The goal is to find the strain along [100] under uniaxial stress at which the volume per atom of Ca2SnPBr3 (P4/mmm) comes to 29.822 Å³, give or take 0.030 Å³. The tool for this is SevenNet-l3i5, run in SevenNet 0.13.0. The calculations could be run only at -0.75, 0, +0.75 and +1.5 %.

A first run at 0 % returns 29.555 Å³. The result is too low. Basic physics says that stretching a crystal usually gives it more volume. This makes +1.5 % the sensible next setting. It returns 29.882 Å³.

The target is caught between 0 % and +1.5 %. So we run at +0.75 %, inside that range. It yields 29.717 Å³. Here the search comes up empty. The target of 29.822 Å³ falls between the results of the neighbouring settings +0.75 % and +1.5 %. Neither one is close enough. +1.5 % comes nearest, with 29.882 Å³. Interpolating in a straight line suggests the target would be reached at about +1.23 %.

Here are all the runs, in the order they were carried out.

| strain (%) | volume per atom (Å³) |
|---|---|
| 0 | 29.555 |
| 1.5 | 29.882 |
| 0.75 | 29.717 |